# Matching the volume per atom of Sn4Pb2Te3Se3 (P2/m) to a target value through the biaxial strain in the (001) plane

The aim is a volume per atom of 27.5 Å³ for Sn4Pb2Te3Se3 (P2/m), within 0.1 Å³. The biaxial strain in the (001) plane required is searched for with LDA in CP2K. Calculations are available for -3.6, -2.4, -1.2 and 0 % only.

At 0 %, the first run yields 28.5 Å³. The result is too high, and stretching a crystal usually gives it more volume. The next setting is therefore -1.2 %, for which 28.1 Å³ is obtained. The direction was correct, though the target was not yet reached. At -2.4 %, further along, 27.8 Å³ is obtained. Linear estimation from the last two results gives about -3.6 %. At -3.6 %, the nearest setting available, 27.5 Å³ is obtained. This is within the tolerance, and the search is ended.